### Finding the share of Ta replaced by Sb that gives NaTaO3 (Pnma) a chosen density

This section determines the share of Ta replaced by Sb that brings the density of NaTaO3 (Pnma) to 5.66 g/cm³ within 0.07 g/cm³. The calculations use r2SCAN in VASP. The calculations cover only the settings 0, 25, 50, 75 and 100 %.

The search opens with a run at 75 %. It yields 6.05 g/cm³. The result lies above the target. Since a single run does not show the direction, we try 50 % next and obtain 6.42 g/cm³. The previous step moves away from the target. We therefore run at 100 %, on the opposite side, and obtain 5.68 g/cm³. The value falls within the tolerance, which concludes the search.

The following table lists every run described above, in the order in which it was made.

| share replaced (%) | density (g/cm³) |
|---|---|
| 75 | 6.05 |
| 50 | 6.42 |
| 100 | 5.68 |